For SnO2 (rutile), the volume per atom is to be brought to 11.47 Å³, within 0.03 Å³, by varying the biaxial strain in the (001) plane. Calculations with LDA in CP2K 2026.2 supply the values. Calculations are available only at -4.5, -3, -1.5 and 0 %.

The first run, at 0 %, gives 11.72 Å³. The value so far is too high. Since stretching a crystal usually gives it more volume, the next setting is -3 %. It gives 11.27 Å³. A straight line through the last two runs reaches the target at about -1.7 %. The nearest available setting is -1.5 %, which gives 11.49 Å³. With the target at 11.47 Å³, the result falls within the tolerance. The search therefore stops.